Task: find which of 10 crystals of space group C2/m has a density of states near the Fermi level of 0.682 states/eV per atom within 0.020 states/eV per atom, calculating the density of states near the Fermi level with r2SCAN+SOC in the unnamed plane-wave code for one candidate at a time. All structures had been relaxed with r2SCAN first.

Candidates with their known mean atomic mass:

<table>
<tr><th>candidate</th><th>mean atomic mass (u)</th></tr>
<tr><td>Ta2I</td><td>162.9</td></tr>
<tr><td>HfTiMo2C4</td><td>58.3</td></tr>
<tr><td>WGeSn</td><td>125.1</td></tr>
<tr><td>Ti2SiGe</td><td>49.1</td></tr>
<tr><td>Ta2Br</td><td>147.3</td></tr>
<tr><td>TiWGe</td><td>101.4</td></tr>
<tr><td>TaW2Si6</td><td>79.7</td></tr>
<tr><td>W2MoSi6</td><td>70.2</td></tr>
<tr><td>Nb2Mo3</td><td>94.7</td></tr>
<tr><td>Ta2Cl</td><td>132.4</td></tr>
</table>

Earlier results for crystals of space group C2/m show that those with a higher mean atomic mass mostly have a higher density of states near the Fermi level. This guides the choice.

1. The first run, for TaW2Si6, gives 0.227 states/eV per atom.
2. Too low, hence Ta2Br, with mean atomic mass 147.3 u, which is higher. It gives 0.763 states/eV per atom.
3. A straight line through the last two results puts the target at a mean atomic mass of about 137.1 u. Nearest among those left is Ta2Cl (132.4 u), which gives 0.684 states/eV per atom.

This matches 0.682 states/eV per atom within the tolerance, so this crystal is the one looked for.